## Search among films that contain silicon for a given ionisation energy

Goal: find one of 15 films that contain silicon with an ionisation energy of 7.9 eV, within 0.2 eV. Candidates are calculated one by one with PBEsol in Quantum ESPRESSO 7.5. Below is the mean nearest-neighbour distance for each candidate. These values come from earlier calculations.

| candidate | crystal structure | film | mean nearest-neighbour distance (Å) |
|---|---|---|---|
| TiSiC2(11-20) | P6_3mc | 6.3 Å | 1.8637 |
| HfSiO4(110) | I4_1/amd | 11.6 Å | 1.7161 |
| ZnSiO3(001) | C2/m | 11.0 Å | 1.7685 |
| CdAg2SiTe4(100) | I-42m | 15.7 Å | 2.6123 |
| ZrSi3O8(010) | Cmmm | 9.5 Å | 1.7747 |
| TiSiO4(100) | Pmn2_1 | 7.0 Å | 1.7393 |
| Y2Si2O7(110) | C2/m | 16.1 Å | 1.7401 |
| SiGeO4(001) | P-42_1m | 11.2 Å | 1.7970 |
| SnSiO4(110) | C222_1 | 5.1 Å | 1.7050 |
| ZnSiN2(11-20) | P3m1 | 4.6 Å | 1.7514 |
| Si4GeC(110) | P-1 | 13.8 Å | 2.0055 |
| Y2HfSiO7(010) | Cm | 9.2 Å | 1.8494 |
| SrSiN2(010) | P2_1/c | 3.6 Å | 1.8444 |
| ZrSiC2(11-20) | P6_3mc | 8.2 Å | 1.9249 |
| Si2GeC(010) | Cm | 3.4 Å | 1.9330 |

In earlier results for films that contain silicon, the mean nearest-neighbour distance and the ionisation energy mostly move in opposite directions. A larger mean nearest-neighbour distance points to a lower ionisation energy. This guides the search.

First candidate: SnSiO4(110). Result: 8.3 eV.

The result is above the target. Next is ZrSi3O8(010), whose mean nearest-neighbour distance is larger, at 1.7747 Å. It gives 6.7 eV.

A linear estimate from the last two results gives a mean nearest-neighbour distance of about 1.7224 Å. The closest remaining candidate is HfSiO4(110), at 1.7161 Å. The result is 7.9 eV.

The search is complete. This is the crystal it was looking for.